A crystal with an electronic permittivity of 4.269, within 0.200, was sought among 8 crystals that contain arsenic. The electronic permittivity was calculated for one candidate after another with PBE in VASP. For each candidate the minimum direct gap was known beforehand from earlier calculations, as shown in the following table.

| candidate | minimum direct gap (eV) |
|---|---|
| TaPbAsO6 (P312) | 1.486 |
| Al2Ga2AsP3 (Cm) | 1.228 |
| LiScAs2O7 (C2) | 3.554 |
| Al2GaAsN2 (P2_1) | 2.007 |
| AsH4F (P6_3mc) | 4.909 |
| AlAsO3 (R3m) | 4.516 |
| K2SnAs2S6 (P-3) | 1.302 |
| LaTiAsO6 (P312) | 2.634 |

The candidates were chosen with the help of earlier results for crystals that contain arsenic, in which a larger minimum direct gap mostly goes together with a lower electronic permittivity.

A value of 3.492 was obtained for LiScAs2O7, the first candidate. Too low, so the search moved to a smaller minimum direct gap, choosing Al2GaAsN2 at 2.007 eV. It gave 7.991. To bring the result down, LaTiAsO6 was taken next, as its minimum direct gap of 2.634 eV is larger. It gave 4.698. The search has been stopped without a match. From the results so far and the rule that guided the search, the wanted crystal should have a minimum direct gap between 2.634 eV and 3.554 eV, but none of the untried candidates falls in that range. The closest result was that of LaTiAsO6, with 4.698.